**Searching crystals that contain phosphorus for a chosen maximum zone-centre phonon frequency without LO shift**

Among 13 crystals that contain phosphorus, which has a maximum zone-centre phonon frequency without LO shift of 341.38 cm⁻¹? We accept a deviation of 10.00 cm⁻¹. The maximum zone-centre phonon frequency without LO shift comes from SevenNet-l3i5 calculations in SevenNet 0.13.0, one candidate at a time. As a guide, here is the known mean atomic mass of every candidate.

| candidate | structure | mean atomic mass (u) |
|---|---|---|
| Al3SbAsP | P3m1 | 51 |
| Ga5SbAs3P | R3m | 73 |
| Al2Ga4P3N3 | P3m1 | 39 |
| Ti6P5C | P2/m | 38 |
| AgPO3 | R-3c | 37 |
| Al3Ga2In2P7 | I-4m2 | 48 |
| Ta2NbP3 | P-62m | 91 |
| Ga2In3AsP4 | R3m | 68 |
| Zr6P5C | C2/m | 60 |
| CuGeP2 | I-42d | 50 |
| Al3As2P | Imm2 | 44 |
| GaP | rock salt | 50 |
| Mg2SnPCl3 | P4/mmm | 44 |

Earlier results for crystals that contain phosphorus link the two properties: a higher mean atomic mass usually means a lower maximum zone-centre phonon frequency without LO shift. We use this to choose.

Zr6P5C is tried first. Its maximum zone-centre phonon frequency without LO shift is 513.72 cm⁻¹.

That is too high. So we take a crystal with a higher mean atomic mass: Ga5SbAs3P, at 73 u. It gives 319.58 cm⁻¹.

A linear estimate from the last two points gives a mean atomic mass of about 72 u. Of those left, Ga2In3AsP4 comes nearest, with 68 u. It gives 344.76 cm⁻¹.

So this crystal is the one. The search took three runs.